We want the biaxial strain in the (0001) plane at which Al2GaN3 (P3m1) has a volume per atom of 10.480 Å³, to within 0.030 Å³. To find it we run PBE in VASP at several settings. Calculations can be done at -3, -2, -1 and 0 %, and at no other setting.

A first calculation at -2 % yields 10.656 Å³.

The value so far is too high. Since stretching a crystal usually gives it more volume, the next setting to try is -3 %, which gives 10.480 Å³.

The result lies within the tolerance, and we stop the search at this point.